# Locating a chosen elastic constant C12 within crystals of two elements

This section describes how I searched 9 crystals of two elements for an elastic constant C12 of 24.38 GPa (within 6.00 GPa), computing the elastic constant C12 for each candidate in turn with r2SCAN+rVV10 in the unnamed code.

Each candidate's volume per atom was already available from earlier calculations. I list them here.

| candidate | structure | volume per atom (Å³) |
|---|---|---|
| WS2 | P6_3/mmc | 18.12 |
| WTe2 | P6_3/mmc | 25.69 |
| CrB2 | P6_3/mmc | 7.71 |
| AlRu | CsCl type | 13.18 |
| WSe2 | P6_3/mmc | 20.67 |
| ZnO | zinc blende | 11.69 |
| TiCo | CsCl type | 13.22 |
| BN | P-6m2 | 8.81 |
| WO2 | P6_3/mmc | 11.33 |

Earlier results for crystals of two elements show that those with a larger volume per atom mostly have a lower elastic constant C12. I used this to guide the choice of the next candidate. Starting with TiCo, I obtain 105.39 GPa. Because this is too high, I picked WSe2 next, with a larger volume per atom (20.67 Å³). The calculation yields 42.47 GPa. The value is above the target. Moving to a larger volume per atom, I calculated WTe2, whose volume per atom is 25.69 Å³, and found 27.09 GPa. With this result, the crystal meets the target value 24.38 GPa, and no further candidates were needed.